Screening films with (010) faces for a target ionisation energy

Which of 15 films with (010) faces has an ionisation energy of 6.84 eV, within 0.10 eV? We calculate the ionisation energy with HSE06 in VASP 6.6.1, one candidate at a time. The band gap of each candidate is known from earlier calculations and is listed in the table below.

<table>
<tr><th>candidate</th><th>crystal structure</th><th>film</th><th>band gap (eV)</th></tr>
<tr><td>InAlN2(010)</td><td>Pna2_1</td><td>10.0 Å</td><td>2.46</td></tr>
<tr><td>GaHO2(010)</td><td>Pnma</td><td>7.4 Å</td><td>4.37</td></tr>
<tr><td>Al4Sb2AsP(010)</td><td>Cm</td><td>6.2 Å</td><td>0.76</td></tr>
<tr><td>Mg2CdSe3(010)</td><td>Cc</td><td>19.0 Å</td><td>3.01</td></tr>
<tr><td>CdGeN2(010)</td><td>Pna2_1</td><td>13.7 Å</td><td>2.17</td></tr>
<tr><td>SrZnO2(010)</td><td>Pnma</td><td>8.3 Å</td><td>2.94</td></tr>
<tr><td>Sr2ZnBiP(010)</td><td>P2_1/m</td><td>8.9 Å</td><td>1.28</td></tr>
<tr><td>SnPb4TeSe4(010)</td><td>R3m</td><td>8.7 Å</td><td>1.42</td></tr>
<tr><td>SrW2O6(010)</td><td>C2/m</td><td>17.6 Å</td><td>2.62</td></tr>
<tr><td>BaMgF4(010)</td><td>Cmc2_1</td><td>21.9 Å</td><td>8.57</td></tr>
<tr><td>AlGa2As2P(010)</td><td>Imm2</td><td>11.9 Å</td><td>1.62</td></tr>
<tr><td>MgHgS2(010)</td><td>Cm</td><td>10.3 Å</td><td>2.66</td></tr>
<tr><td>Al4GaAsP4(010)</td><td>Cm</td><td>5.8 Å</td><td>1.10</td></tr>
<tr><td>Al2BAs3(010)</td><td>Imm2</td><td>17.1 Å</td><td>1.21</td></tr>
<tr><td>CdSiN2(010)</td><td>Pna2_1</td><td>16.7 Å</td><td>2.72</td></tr>
</table>

Among films with (010) faces, a larger band gap has mostly gone with a higher ionisation energy in earlier results. This guides which candidate to try next.

We start with SrZnO2(010), which gives 5.00 eV. The result is too low. Going to a larger band gap leads us to GaHO2(010) (band gap 4.37 eV), with a result of 7.73 eV. A linear estimate from the last two results places the target near a band gap of 3.90 eV. The nearest remaining candidate is Mg2CdSe3(010) (3.01 eV), which yields 6.75 eV. This meets the target: Mg2CdSe3(010) has 6.75 eV, found in three runs.